Target: a volume per atom of 30.700 Å³ for PbTe (CsCl type), within 0.100 Å³. The setting to vary is the pressure. All runs use r2SCAN in VASP 6.6.1. Settings are fixed in advance. They are 0, 1.5, 3 and 4.5 GPa, and runs are possible at these only.

A first calculation at 0 GPa gives 31.725 Å³.

So far the result is too high. Since pressure lowers the volume per atom, the search moves to 3 GPa. That run gives 29.822 Å³.

The last two runs define a straight line. It meets the target near 1.6 GPa. The run is made at 1.5 GPa, the nearest setting, and gives 30.675 Å³.

The result meets the target of 30.700 Å³ within the tolerance. The search stops after three runs.